# Search among point defects in crystals that contain gallium by change in volume per atom

Using tblite and GFN1-xTB, the change in volume per atom of 13 point defects in crystals that contain gallium is calculated one candidate at a time until a value of 2.50 % within 0.10 % is found. For each candidate, the distance to the site's neighbours has been obtained in earlier calculations. The values are as follows.

```
candidate    crystal structure                      defect  mean distance to neighbours (Å)
Al4GaAs4P                  R3m  Se-doped, cell of 40 atoms                           2.5462
GaIn2As3                  P3m1                    16.7% Ge                           2.5259
Al2Ga4SbAs5                 Pm  Te-doped, cell of 48 atoms                           2.6406
AlGa2In3P6                P3m1  Si-doped, cell of 36 atoms                           2.2982
AlGaAsP             I2_12_12_1  Te-doped, cell of 32 atoms                           2.6923
Ga3AlAs4                  Amm2                    16.7% Ge                           2.5728
Ga2O3                     C2/m  Al-doped, cell of 30 atoms                           1.8248
Al2GaAs3                  Imm2  Te-doped, cell of 30 atoms                           2.7065
Al2Ga3As2P3                R3m  Si-doped, cell of 30 atoms                           2.3545
Al2GaAs2P                   Cm                    16.7% Te                           2.6473
Al2GaInAsP3                 Cm  Zn-doped, cell of 48 atoms                           2.5108
Al2GaInP4                  R3m  Se-doped, cell of 32 atoms                           2.5541
Ga3InAs4                  P3m1  Sb-doped, cell of 48 atoms                           2.6398
```

The choice is guided by earlier results for point defects in crystals that contain gallium, in which a larger distance to the site's neighbours mostly came with a larger change in volume per atom. For Si-doped Al2Ga3As2P3, the first candidate, a change in volume per atom of 0.41 % is obtained. A larger distance to the site's neighbours is sought because the last value is too low. The candidate Te-doped Al2GaAs3 (2.7065 Å) is taken and gives 2.46 %. This result is close enough to 2.50 %, and the crystal is taken as the one sought. In total, two runs were made.